## Matching a band gap specification within crystals that contain hafnium

Target: a band gap of 3.36 eV, within 0.10 eV, among 10 crystals that contain hafnium. Each candidate is calculated in turn with r2SCAN in Quantum ESPRESSO 7.5. Relaxation of the crystal structures had been carried out with PBEsol beforehand. For guidance, the table gives the already known mean atomic mass of every candidate.

\begin{tabular}{lrr}
\hline
candidate & structure & mean atomic mass (u) \\
\hline
Ba2HfTiO6 & Amm2 & 59.7 \\
HfCrMo2 & P2/m & 105.6 \\
Hf2SN2 & Immm & 83.4 \\
Hf2Ti2CN & I-4m2 & 79.8 \\
HfNbN2 & P-6m2 & 74.9 \\
BaSrHfTiO6 & Pmm2 & 54.7 \\
HfTa2C3 & P-3m1 & 96.1 \\
HfPtSi & half-Heusler & 133.9 \\
Zr3HfO8 & C2/m & 48.3 \\
HfTiO4 & P-4m2 & 48.4 \\
\hline
\end{tabular}

As earlier results for crystals that contain hafnium show, a higher mean atomic mass usually means a smaller band gap. Candidates are chosen with this in mind. A first calculation for Zr3HfO8 returns 4.21 eV. Next, Ba2HfTiO6, picked for its higher mean atomic mass of 59.7 u because the last value was too high. It returns 3.29 eV. Target of 3.36 eV met. This crystal is the one the search was after.